The target here is a change in volume per atom of −12.14 % for GeTe (R3m), accepted within 0.40 %. Runs at different values of the pressure are calculated with r2SCAN in GPAW until one meets it. Calculations are possible at 1.5, 3, 4.5 and 6 GPa. Settings in between these values are not covered.

Starting at 3 GPa, the calculation returns −7.20 %. The value so far is too high, but one run gives no direction. A second run at 4.5 GPa gives −9.72 %. The last two results define a straight line that reaches the target at about 5.9 GPa. Since the closest setting available is 6 GPa, the next run uses it and gives −11.87 %. With this result inside the tolerance, the workflow stops, having used three runs in total.